Finding the biaxial strain in the (001) plane that gives NiPtW2 (Pmmm) a chosen density

We want to find the biaxial strain in the (001) plane at which the density of NiPtW2 (Pmmm) reaches 17.37 g/cm³, within 0.02 g/cm³. To answer this, we run PBE calculations in VASP. Only the following settings can be computed: 0, +0.5, +1 and +1.5 %.

We begin at 0 %, which gives 17.66 g/cm³.

The result is too high. Physics helps with the next choice here: stretching a crystal usually lowers its density. Following this, we move to +1 %, which gives 17.42 g/cm³.

We moved in the right direction but did not go far enough. The next run is at +1.5 %, further on, and gives 17.30 g/cm³.

Since the neighbouring settings +1 % and +1.5 % give results on either side of the target of 17.37 g/cm³, and both fall outside the tolerance, the search cannot succeed with the settings available. The nearer result belongs to +1 %, at 17.42 g/cm³. Linear interpolation between the two suggests a setting of about +1.21 %.